The aim is to find which of 10 crystals of the Cu3Au type that contain platinum has a minimum optical phonon frequency of 103.73 cm⁻¹, within 0.70 cm⁻¹. The minimum optical phonon frequency is calculated for one candidate at a time with PBEsol in VASP. The following table gives the mean nearest-neighbour distance of every candidate. These values come from earlier calculations.

```
candidate,mean nearest-neighbour distance (Å)
CrPt3,2.73
Cu3Pt,2.59
Co3Pt,2.55
ZnPt3,2.74
NiPt3,2.70
AgPt3,2.78
TaPt3,2.79
VPt3,2.74
FePt3,2.73
NbPt3,2.79
```

For crystals of the Cu3Au type that contain platinum, earlier results indicate that the minimum optical phonon frequency is mostly lower when the mean nearest-neighbour distance is larger. This rule guided the next choice.

Starting with ZnPt3, the calculated minimum optical phonon frequency is 112.02 cm⁻¹.

Too high a value calls for a larger mean nearest-neighbour distance. The next candidate, TaPt3 with 2.79 Å, gives 104.07 cm⁻¹.

The search ends here, as this crystal fits the target. In total, two runs were made.